Our target is a transverse strain of -0.20 % for GaP (zinc blende), with a tolerance of 0.05 %. The setting we vary is the strain along [110] under uniaxial stress, and each run uses PBEsol in VASP 6.6.1. The available settings are -2, -1, +1 and +2 %. Calculations at any other setting cannot be requested.

The first run, at -2 %, gives 0.46 %. So far the result is too high, and a crystal that is stretched in one direction usually shrinks across it. The search therefore moves to -1 %, on the side that corrects this, and obtains 0.23 %. A straight line through the last two runs reaches the target at about +0.9 %. The nearest setting available is +1 %, which gives -0.23 %. The result is within the tolerance, which ends the search.